Target: a strain normal to the plane of −0.653 % for BaTiO3 (P4mm), within 0.070 %. Setting varied: biaxial strain in the (100) plane. Each run is calculated with r2SCAN+SOC in the unnamed code. Only the settings -1, -0.5, +0.5 and +1 % are supported for runs.

The search starts at +0.5 %, where the result is −0.339 %. The current value is too high. Since a crystal that is stretched in a plane usually gets thinner across it, the next run uses +1 %, which gives −0.677 %. That lies within the tolerance, which ends the search. Between the runs, interpolation gives about +0.964 % for exactly −0.653 %.